The task is to determine at which share of Ta replaced by Zr the lattice parameter a of TaC (rock salt) comes to 4.4370 Å within 0.0100 Å. Each run is a PBEsol calculation in VASP 6.6.1. The setting cannot be varied freely here, because results can be obtained at 0, 25, 50, 75 and 100 % and at no other values.

A first calculation at 50 % yields 4.5466 Å. The value is above the target. Since one run alone does not show the direction, we try 25 % next and obtain 4.4927 Å. We are closer but not yet there, so we continue in the same direction to 0 %, where we find 4.4434 Å. That is close enough to 4.4370 Å to meet the tolerance, and the search is therefore finished.